Using optB88-vdW in CP2K 2026.2, we calculate the band gap of 16 crystals of space group Cmmm one at a time until one reaches 0.6 eV, within 0.1 eV. The table below lists the mean atomic mass of each candidate, which is already known.

<table>
<tr><th>candidate</th><th>mean atomic mass (u)</th></tr>
<tr><td>Ta2O5</td><td>63.13</td></tr>
<tr><td>ZrSi</td><td>59.65</td></tr>
<tr><td>AuBiF4</td><td>80.32</td></tr>
<tr><td>Mg5ZnO6</td><td>23.57</td></tr>
<tr><td>Zr3HfC2N2</td><td>63.02</td></tr>
<tr><td>TaSi</td><td>104.52</td></tr>
<tr><td>NbSbF8</td><td>36.67</td></tr>
<tr><td>TiCl2F2</td><td>31.35</td></tr>
<tr><td>NbW</td><td>138.37</td></tr>
<tr><td>HfSnO4</td><td>60.20</td></tr>
<tr><td>AuAsF4</td><td>57.98</td></tr>
<tr><td>AgW</td><td>145.86</td></tr>
<tr><td>ZrHf3C4</td><td>84.34</td></tr>
<tr><td>BiSbTe2O2</td><td>102.99</td></tr>
<tr><td>TaSbCl8</td><td>58.63</td></tr>
<tr><td>ZrHf3O8</td><td>62.89</td></tr>
</table>

Earlier results for crystals of space group Cmmm show that those with a higher mean atomic mass mostly have a smaller band gap. This trend guides the choice among the candidates.

A first calculation on ZrSi yields 0.0 eV.

Being below the target, this result leads us to NbSbF8, which has a lower mean atomic mass of 36.67 u. The calculation returns 2.3 eV.

Fitting a straight line to the last two results places the target at a mean atomic mass of about 53.66 u. Among those left, AuAsF4 with 57.98 u comes closest, and the calculation returns 0.6 eV.

The search thus ends with this crystal, which matches the target of 0.6 eV within the tolerance. In total it took three runs.